The aim is the biaxial strain in the (10-10) plane that brings the volume per atom of Sn2Pb3Se3S2 (R-3m) to 28.88 Å³, within 0.05 Å³. Calculations with PBE in VASP 6.6.1 answer this. The accessible settings are limited to 0, +1, +2 and +3 %.

The first run, at 0 %, gives 27.97 Å³. The current value is too low, and stretching a crystal usually gives it more volume. Accordingly, +2 % is tried next and yields 28.60 Å³. A linear estimate from the last two runs puts the target at about +2.9 %. The nearest setting available is +3 %, which gives 28.91 Å³. The result matches the target of 28.88 Å³ within tolerance, and no further runs are needed.